The aim here is to find the pressure at which the elastic constant C12 of MoSi2 (I4/mmm) equals 144.08 GPa to within 1.00 GPa. The calculations use PBEsol as implemented in VASP 6.6.1. Calculations are available only at 0, 1.5, 3, 4.5 and 6 GPa.

The search starts at 1.5 GPa, where the result is 127.61 GPa. The value falls short of the target, but one run alone does not reveal the direction to go. A second run at 4.5 GPa gives 138.88 GPa. A linear estimate from the last two runs places the target near 5.9 GPa. The closest setting that can be used is 6 GPa, and it yields 144.46 GPa. This lies within the tolerance, and the search ends after three runs.